# Worked exercise: searching crystals of four elements for a given minimum direct gap

Exercise: search 10 crystals of four elements for a minimum direct gap of 1.81 eV. The tolerance is 0.09 eV. We calculate one candidate at a time with HSE03 in VASP. The geometries used here come from an earlier relaxation with r2SCAN.

We already have the mean atomic mass for each crystal. It is shown in the table.

```
candidate,mean atomic mass (u)
K2TaSbO6 (P4/mmm),47.69
ZnCdHgTe3 (Imm2),126.86
Ti2SiGeO8 (Imm2),27.04
Al3In2As4P (Imm2),64.12
SiGeSnN4 (P2_1/m),39.35
BaZrAl2O6 (P4/mmm),37.85
GaB2PN2 (P3m1),25.06
GaIn2SbAs2 (Imm2),95.16
AlGaInP3 (P3m1),50.74
ZnCd3Se2S2 (Cm),78.08
```

Among crystals of four elements, a higher mean atomic mass mostly goes with a smaller minimum direct gap. This is known from earlier results. It helps us choose the next candidate.

The first candidate is GaB2PN2. Its minimum direct gap comes out as 2.02 eV. We are above the target. We therefore move to a higher mean atomic mass. The candidate Ti2SiGeO8 has 27.04 u and gives 2.91 eV. The rule of thumb fails for Ti2SiGeO8. Its result lies further from the target. The mean atomic mass is only a rough guide, and we continue. We are above the target. We therefore move to a higher mean atomic mass. The candidate AlGaInP3 has 50.74 u and gives 1.79 eV. The result agrees with the target 1.81 eV within the tolerance. The search ends with this crystal after three runs.